The task: find, among 10 crystals that contain indium, one with a maximum zone-centre phonon frequency without LO shift of 221.88 cm⁻¹, to within 20.00 cm⁻¹. Each candidate is calculated separately with PBEsol in GPAW. The mean atomic mass is already known for each candidate. The table lists it.

| candidate | structure | mean atomic mass (u) |
|---|---|---|
| GaInBiAs | Pmm2 | 117.1 |
| Al2In2SbP3 | Amm2 | 62.3 |
| Rb2GaInSe4 | I-42m | 83.9 |
| In2S3 | R-3c | 65.2 |
| BaIn | CsCl type | 126.1 |
| In2CS | P3m1 | 68.4 |
| InCuO2 | P6_3/mmc | 52.6 |
| AlGa2InAs4 | P-4m2 | 72.6 |
| Li2InAg | Heusler | 59.1 |
| InBP2 | P3m1 | 46.9 |

Among crystals that contain indium, earlier results link mean atomic mass and maximum zone-centre phonon frequency without LO shift: those with a higher mean atomic mass mostly have a lower maximum zone-centre phonon frequency without LO shift. This helps us pick.

We start with In2S3. The result is 336.12 cm⁻¹. Too high. We move to a higher mean atomic mass and pick AlGa2InAs4, whose mean atomic mass is 72.6 u. This gives 364.98 cm⁻¹. AlGa2InAs4 breaks the rule of thumb. Its result moved away from the target. Clearly mean atomic mass is not the only factor. We go on. Since the result is too high, we choose a crystal with a higher mean atomic mass. This is Rb2GaInSe4, at 83.9 u. Its result is 252.82 cm⁻¹. Since the result is too high, we choose a crystal with a higher mean atomic mass. This is GaInBiAs, at 117.1 u. Its result is 213.36 cm⁻¹. This crystal meets the target of 221.88 cm⁻¹. The search ends after four runs.